**The band gap of CO2 (Pa-3) as a function of pressure**

We look for the pressure at which the band gap of CO2 (Pa-3) reaches 7.053 eV, within 0.020 eV, using LDA in ABINIT. Structural relaxation was done separately, with HSE06+D3. Any run has to use one of 0, 1.5, 3 and 6 GPa.

The first run, at 0 GPa, gives 6.565 eV. Since the opening run used a limiting setting and its value was too low, only one side is left to try. Running 3 GPa next gives 6.835 eV.

Linearly, the last two runs point to about 5.4 GPa. Running at 6 GPa, the nearest available, yields 7.056 eV. The target of 7.053 eV is thus met within the tolerance after three runs.